Calculations with Quantum ESPRESSO at the LDA level are applied to 13 crystals that contain nitrogen, one at a time, to find a crystal whose band gap is 0.548 eV within 0.100 eV. The structures had been optimised beforehand with rev-vdW-DF2, a different method from that of the present calculations. The table below gives the mean atomic mass of each candidate, which is known beforehand.

| candidate | structure | mean atomic mass (u) |
|---|---|---|
| Al3B3SbN5 | P3m1 | 25.4 |
| Al3B3PN5 | Amm2 | 17.9 |
| AlBN2 | C2/m | 16.5 |
| B6PN5 | R32 | 13.8 |
| AlB3N4 | Pmm2 | 14.4 |
| B2AsN | P-6m2 | 27.6 |
| GaB3P2N2 | P3m1 | 24.0 |
| AlInBrN | R3m | 58.9 |
| Ca2N | R-3m | 31.4 |
| Ba2N | R-3m | 96.2 |
| Ga3B3P2N4 | P3m1 | 30.0 |
| AlIn2B3N6 | P-6 | 31.1 |
| B6SbN5 | R32 | 21.4 |

Earlier results for crystals that contain nitrogen show that those with a higher mean atomic mass mostly have a smaller band gap, and this trend guided the choice of candidates.

Beginning with AlB3N4, one obtains a band gap of 2.856 eV. The value lies above the target, which points to a candidate whose mean atomic mass is higher. For Ca2N, with 31.4 u, the result is 0.000 eV. On a linear estimate from the two latest results, the target corresponds to a mean atomic mass of roughly 28.1 u, so B2AsN (27.6 u), the closest of those left, is calculated next and yields 0.391 eV. The value lies below the target, which points to a candidate whose mean atomic mass is lower. For GaB3P2N2, with 24.0 u, the result is 0.618 eV. As this result meets the target within the tolerance, this crystal is the one being looked for, and the search was complete after four runs.